For Si2Ge (C2/m), the biaxial strain in the (001) plane is sought at which the mean nearest-neighbour distance equals 2.33 Å, with a tolerance of 0.01 Å. The values are obtained from calculations with Tersoff in LAMMPS. Calculations can be performed only at the following settings: -4.5, -3, -1.5 and 0 %.

The starting point is 0 %, which gives 2.37 Å. It is known that stretching a crystal usually moves its atoms apart. As the value at this stage is too high, the search proceeds to -3 %, which gives 2.33 Å. This agrees with the target within the tolerance, so no further calculation is required.